Searching crystals that contain tin for a target effective electron mass

Target: an effective electron mass of 0.697 mₑ, within 0.010 mₑ. The candidates are 11 crystals that contain tin. Their effective electron mass is calculated one by one with PBE in GPAW 26.7.0.

The table below shows the minimum direct gap for each candidate. These values come from earlier calculations.

| candidate | structure | minimum direct gap (eV) |
|---|---|---|
| SiGeSn2O8 | Cmmm | 1.1 |
| SiGe2Sn3N8 | Pm | 0.9 |
| Cd2SiSnN4 | Pc | 0.6 |
| SiSnC2 | P-4m2 | 2.0 |
| Si3SnO8 | Immm | 3.2 |
| Si2SnC3 | I-4m2 | 1.7 |
| Ti2Ge3SnO9 | P4/mmm | 2.1 |
| Rb2SnF6 | P-3 | 5.2 |
| Sr2HfSnO6 | C2/m | 3.9 |
| Ti5SnN8 | R-3m | 0.9 |
| SiGeSnS6 | Cc | 1.9 |

The candidates are crystals that contain tin. For such crystals that contain tin, earlier results link a larger minimum direct gap with a larger effective electron mass in most cases. The choice relies on this link. A first calculation for Ti5SnN8 gives 0.493 mₑ. This lies below the target. The search moves to a larger minimum direct gap. The candidate is Ti2Ge3SnO9 (2.1 eV), and it gives 0.296 mₑ. Against the rule of thumb, Ti2Ge3SnO9 moved the value away from the target. The minimum direct gap does not settle everything. The search carries on. Since the value falls short, I move to a larger minimum direct gap and choose Rb2SnF6 (5.2 eV). The result is 0.698 mₑ. The match is found. The search ends here, after three runs.